Our question: at what biaxial strain in the (001) plane does the density of SiSn (Cm) reach 4.669 g/cm³, within 0.007 g/cm³? We answer it with PET-OMAD-S calculations in UPET. Keep in mind that we cannot pick any setting we like. Runs exist for -1.5, -0.75, 0, +0.75 and +1.5 % and nothing else.

We start at 0 %. The result is 4.597 g/cm³. Physics tells us that stretching a crystal usually lowers its density. The value is too low, so we step to -0.75 %. The result is 4.634 g/cm³. Draw a straight line through the last two runs. It reaches the target at about -1.46 %. The nearest available setting is -1.5 %. It gives 4.670 g/cm³. That meets the tolerance. No further runs are needed.